The question here is at which strain along [0001] under uniaxial stress the band gap of SiO2 (P3_121) reaches 7.625 eV, within 0.007 eV, and calculations with HSE06@PBE in GPAW 26.7.0 are used to answer it. It should be said that the structures were not relaxed in these calculations but had been relaxed beforehand with PBEsol. It should be kept in mind that the available settings are restricted to 0, +1.2, +2.4 and +3.6 %, and no calculation can be performed between or beyond them.

The search opens with a run at 0 %, which gives 7.673 eV. The search began at an end of the available settings, where the result proved too high. With every remaining option on the opposite side, the natural next step was +1.2 %, and it produced 7.644 eV. Drawing a straight line through the last two points, one expects the target near +2.0 %. The run at +2.4 %, the nearest setting to this, yields 7.609 eV. Although the results for +1.2 % and +2.4 %, which are neighbours among the available settings, bracket 7.625 eV, neither falls within the tolerance, and the search closes without success. The closer result belongs to +2.4 %, at 7.609 eV, and a linear interpolation places the target at roughly +1.9 %.